### Locating the strain along [010] under uniaxial stress at which Ba2SrTi3O9 (Pmm2) reaches a set minimum direct gap

The question for Ba2SrTi3O9 (Pmm2) is which strain along [010] under uniaxial stress gives a minimum direct gap of 2.35 eV within 0.01 eV. Runs with PBE in VASP 6.6.1 settle it. Calculations can be done at -1, 0, +1 and +2 % only, which sets the resolution of the answer.

The search begins at 0 %, which gives 2.38 eV. Too high, but a single run does not tell us the direction. At +1 % the result is 2.34 eV. The result is close enough to 2.35 eV, and no further runs are needed. Between the calculated points, 2.35 eV itself would fall at roughly +0.75 %.